The task is to find, among 12 films with (100) faces, a crystal with an ionisation energy of 8.1 eV to within 0.2 eV. Each candidate is calculated in turn with PBEsol in VASP 6.6.1. Values of the band gap from earlier calculations are available for all candidates and appear in the table that follows.

```
candidate	crystal structure	film	band gap (eV)
Al5SbAs4(100)	I-4m2	8.2 Å	0.683
Al2Ga3Sb4P(100)	Imm2	8.5 Å	0.338
TiO2(100)	C2/m	5.8 Å	3.321
BaPbO3(100)	I4/mcm	6.0 Å	0.899
In3SbAs2(100)	I-4m2	6.6 Å	0.157
La2AlGaO6(100)	I4/m	8.1 Å	3.202
MgAs2O6(100)	P4_2/mnm	8.9 Å	1.733
MgZn2Te2Se(100)	Imm2	8.5 Å	1.974
In3AsP2(100)	I-4m2	6.3 Å	0.419
Al2Ga3Sb4As(100)	Imm2	4.3 Å	0.768
SrCaO4(100)	I422	9.7 Å	2.420
Sc3In2N5(100)	C2/m	9.3 Å	0.156
```

Among films with (100) faces, a larger band gap has mostly gone with a higher ionisation energy in earlier results, which helped direct the search.

The first calculation, for In3SbAs2(100), yields 4.7 eV. To raise the result, we choose a crystal with a larger band gap, La2AlGaO6(100) at 3.202 eV, which gives 6.2 eV. Since the result lies below the target, we turn to a crystal with a larger band gap, namely TiO2(100) (3.321 eV), which yields 8.0 eV. The search thus ends with this crystal as the one that was sought.